Selection by mean nearest-neighbour distance from crystals of space group C2/m

Among 9 crystals of space group C2/m, which one has a mean nearest-neighbour distance of 2.084 Å to within 0.030 Å? I find out by calculating candidates one by one with SevenNet-l3i5, in SevenNet.

Known beforehand is the mean atomic mass of each candidate. It is listed here.

| candidate | mean atomic mass (u) |
|---|---|
| NiCuAg2Sn4 | 102 |
| Al2O3 | 20 |
| Hf4Ti4C5 | 74 |
| Al6Ni5Pd | 47 |
| TaMoSi2Ge2 | 80 |
| NiCu6 | 63 |
| Nb6C5 | 56 |
| GeO2 | 35 |
| HfGe3O8 | 44 |

For crystals of space group C2/m, earlier results show that a larger mean nearest-neighbour distance mostly comes with a higher mean atomic mass. This guides my choice among the candidates.

For NiCu6, the first candidate, the result is 2.512 Å. Too high. I therefore pick GeO2, whose mean atomic mass is lower at 35 u, and obtain 1.816 Å. A straight line through the last two results puts the target at a mean atomic mass of about 46 u. Of the candidates left, Al6Ni5Pd comes nearest with 47 u, and it gives 2.496 Å. From the last two results, a straight line points to a mean atomic mass of about 40 u. I take HfGe3O8, whose mean atomic mass of 44 u is the closest remaining, and get 1.932 Å. The search ends without a match. From the results so far and the rule that guided the search, the wanted crystal should have a mean atomic mass between 44 u and 47 u, but none of the untried candidates falls in that range. The closest result was that of HfGe3O8, at 1.932 Å.